Here is how I found the strain along [100] under uniaxial stress at which Ga3P2N (Cc) has a minimum direct gap of 1.03 eV, to within 0.01 eV. All runs were done with PBE in CP2K 2026.2. I should add that the structures used here had already been relaxed with PBEsol. I should add that I can only run the calculations at 0, +1, +2 and +3 % and at nothing in between.

To begin with I tried 0 %, which gave 1.09 eV.

Because the run at the end of the range already gave too high a value, the remaining candidates all lay on one side of it. Of those, +1 % was next, and it gave 1.03 eV.

Since this lies within the tolerance, the search was complete after two runs.